Goal: find which of 12 crystals that contain potassium comes to a minimum direct gap of 5.239 eV, within 0.200 eV. I ran PBE0@PBE in GPAW, one candidate after another. The crystal structures were relaxed with r2SCAN before these calculations. This table gives the mean atomic mass of each candidate, known before the search.

```json
[
  {"candidate": "K3TaNb2O9", "structure": "Amm2", "mean atomic mass (u)": 41.87},
  {"candidate": "KSbS2", "structure": "C2/c", "mean atomic mass (u)": 56.24},
  {"candidate": "KPH2SO3", "structure": "Cm", "mean atomic mass (u)": 19.02},
  {"candidate": "KCa4AsO3", "structure": "P-6m2", "mean atomic mass (u)": 35.81},
  {"candidate": "K2PtBr6", "structure": "Fm-3m", "mean atomic mass (u)": 83.63},
  {"candidate": "K4CdP2", "structure": "R-3m", "mean atomic mass (u)": 47.25},
  {"candidate": "KInS2", "structure": "R-3m", "mean atomic mass (u)": 54.51},
  {"candidate": "K2GeSnCl6", "structure": "Pm", "mean atomic mass (u)": 48.22},
  {"candidate": "KNa2InF6", "structure": "Fm-3m", "mean atomic mass (u)": 31.39},
  {"candidate": "K4HgP2", "structure": "R-3m", "mean atomic mass (u)": 59.85},
  {"candidate": "K2CdSe2O6", "structure": "R-3m", "mean atomic mass (u)": 40.41},
  {"candidate": "K2NaAlF6", "structure": "Fm-3m", "mean atomic mass (u)": 24.22}
]
```

I chose the next candidate using a trend from earlier results for crystals that contain potassium: where the mean atomic mass is higher, the minimum direct gap is mostly smaller. I began with KInS2 and got 3.710 eV. Since the result is below the target, I picked K3TaNb2O9, with a lower mean atomic mass of 41.87 u. Its result is 4.936 eV. Linear estimate: mean atomic mass of about 38.75 u. Nearest candidate left: K2CdSe2O6 (40.41 u), result 6.424 eV. After three runs, the search ends without a match. Going by the results so far and the rule I used to pick candidates, the crystal I am after should have a mean atomic mass between 40.41 u and 41.87 u, but none of the untried candidates falls in that range. The closest I got was K3TaNb2O9, at 4.936 eV.